### Controlling the density of LiBO2 (P2_1/c) through the pressure

The aim was to find the pressure at which the density of LiBO2 (P2_1/c) reached 2.377 g/cm³ within 0.020 g/cm³. This was determined from PET-OMAD-S calculations in UPET. The grid of settings comprised 0, 2, 4 and 6 GPa only.

Starting at 0 GPa, we obtained 2.222 g/cm³.
The result was too low. It is known that pressure raises the density. The search therefore moved to 2 GPa, and this run gave 2.363 g/cm³.
This agreed with the target of 2.377 g/cm³ within the tolerance, and no more runs were needed after two runs.